The question addressed here is which of 11 crystals of space group Imma has a shear modulus of 43 GPa, within 1 GPa. The shear modulus is calculated for one candidate at a time with PET-OMAD-S in UPET. Earlier calculations provide the volume per atom of each candidate, as listed in the following table.

```
candidate	volume per atom (Å³)
ZrSnS4	22.9
HfSnS4	22.7
HfWS4	18.9
Ti2CdPb	18.9
ZrVRe	16.6
AlCuIr	12.9
Mg3ZnTeSe3	21.3
TiSnS4	21.1
ScAlGa	17.2
AlCuAg	14.3
MgCuAg	16.3
```

The choice of candidates rests on earlier findings for crystals of space group Imma, according to which their volumes per atom and shear moduli mostly vary in opposite directions. The first calculation concerns ZrSnS4 and yields a shear modulus of 27 GPa. Because this value is below the target, the next calculation concerns HfWS4, whose volume per atom is smaller, at 18.9 Å³. It returns 33 GPa. This result is too low, so a crystal with a smaller volume per atom is taken next: ZrVRe, whose volume per atom is 16.6 Å³. It gives 43 GPa. This crystal is therefore the one sought, and the search concludes.